## Finding the shear strain between [0001] and [11-20] at which MgSe (wurtzite) reaches a given band gap

The target is a band gap of 2.436 eV for MgSe (wurtzite), within 0.005 eV, and the setting to find is the shear strain between [0001] and [11-20]. The runs used PBEsol in GPAW 26.7.0. The available settings for runs are 0, +1.8, +3.6 and +5.4 %, and no others.

Starting at +1.8 % gives 2.514 eV. Too high. One point does not tell which way to move, so the next run is at 0 % and gives 2.531 eV. The last step increased the distance to the target. At +3.6 %, on the other side, the result is 2.479 eV. Drawing a straight line through the last two results puts the target near +6.6 %. I ran the nearest setting, +5.4 %, and got 2.435 eV. This meets the target of 2.436 eV within the tolerance, and the search stops after four runs.